### A search among crystals that contain silicon for a given volume per atom

Among 14 crystals that contain silicon, a crystal is sought whose volume per atom is 10.17 Å³, to within 0.60 Å³. For this purpose the volume per atom is calculated candidate by candidate with SCAN using VASP 6.6.1.

For all candidates the mean atomic mass is known in advance. The values are given in the following table.

| candidate | structure | mean atomic mass (u) |
|---|---|---|
| Si9Sn | Cm | 37.15 |
| ZrCo6SiGe5 | P6mm | 64.31 |
| BeSiN2 | I-42d | 16.28 |
| ZrSiGeO6 | P2 | 31.99 |
| Si5C | P3m1 | 25.41 |
| HfSi2SnO8 | Cmmm | 40.11 |
| ZrMoSi2 | R-3m | 60.84 |
| Mg3SiO | Pm-3m | 23.40 |
| SiPb | I-4m2 | 117.64 |
| WSi2 | I4/mmm | 80.00 |
| HfVSi2 | Pmmm | 71.40 |
| SiGe5Sn2 | Pm | 78.58 |
| SiSe2 | rutile | 62.01 |
| Mg4TiSiO8 | F-43m | 21.51 |

Among crystals that contain silicon, earlier results indicate that the volume per atom is mostly larger where the mean atomic mass is higher. The candidates are selected with this in mind. The calculation is first performed for Si9Sn, yielding a volume per atom of 21.22 Å³. The value is too high. The next candidate is therefore BeSiN2, whose mean atomic mass is lower, at 16.28 u, and for which 8.29 Å³ is obtained. A straight line through the last two points meets the target at a mean atomic mass of about 19.31 u. The candidate nearest to this among those left is Mg4TiSiO8 (21.51 u), which gives 9.87 Å³. Since this value lies within the tolerance, the crystal is identified as the one that was sought, three runs having been made in all.